### A target minimum direct gap among crystals that contain magnesium

We have 8 crystals that contain magnesium and want one whose minimum direct gap is 0.764 eV, plus or minus 0.100 eV. One candidate at a time, we calculate it with PBEsol in Quantum ESPRESSO 7.5. We can start from what earlier calculations tell us, namely the formation energy of each candidate:

```
candidate,formation energy (eV/atom)
Mg5Zn2O7 (Immm),-2.38
MgZnCdO3 (Cmc2_1),-1.71
MgZn5Te6 (Pmm2),-0.45
MgSiP2 (Pna2_1),-0.42
Li2MgGeO4 (C2/m),-2.21
Mg3ZnO4 (R-3m),-2.43
Mg2Cd3Hg3O8 (Pm),-1.10
Mg2ZnCd4Se7 (R3m),-0.75
```

So for crystals that contain magnesium, the earlier results suggest a rule: when the formation energy is higher, the minimum direct gap is mostly smaller. We use that to pick candidates.

So we try Mg3ZnO4 first, and the minimum direct gap is 3.325 eV. The result is above the target, so we pick a crystal with a higher formation energy, namely Mg2ZnCd4Se7 at -0.75 eV/atom, and get 0.825 eV. That meets the target of 0.764 eV within the tolerance, so this crystal is the answer. The search took two runs.